Search among 11 crystals of two elements for a longitudinal speed of sound of 2.40 km/s, within 0.10 km/s. Each longitudinal speed of sound is calculated separately, with r2SCAN in the unnamed code.

We start from known values. Earlier calculations give the following mean nearest-neighbour distance for the candidates:

```
candidate,structure,mean nearest-neighbour distance (Å)
SnC,zinc blende,2.1863
AcLa7,Fm-3m,3.7689
NbW,Cmmm,2.7861
TiZn2,cubic Laves,2.6457
InAg3,Cu3Au type,2.9615
HfO2,I4_1/amd,2.0592
TaW7,Im-3m,2.7556
NbAs,I4_1md,2.6242
ScIr2,cubic Laves,2.7514
ScH2,fluorite,2.0625
CdTe,zinc blende,2.8396
```

For crystals of two elements, a larger mean nearest-neighbour distance mostly goes with a lower longitudinal speed of sound. We use this to pick the next candidate.

For NbAs, the first candidate, the calculation gives 6.02 km/s.

The last result is too high. So a crystal with a larger mean nearest-neighbour distance is next: AcLa7, with 3.7689 Å. It gives 2.42 km/s.

The tolerance is met, so this is the crystal we wanted.